Goal: a density of 6.513 g/cm³ ± 0.020 g/cm³ for Sb (Pm-3m), by varying the pressure. Calculations: LAK, VASP. Runs are possible only at 0, 1, 2 and 3 GPa.

First, at 0 GPa, the result is 6.374 g/cm³. Pressure raises the density. With the value too low, the search moves to 2 GPa, which gives 6.635 g/cm³.

A straight line through the last two runs reaches the target near 1.1 GPa. The nearest available setting, 1 GPa, gives 6.509 g/cm³. The target of 6.513 g/cm³ is met within the tolerance, and the search stops here.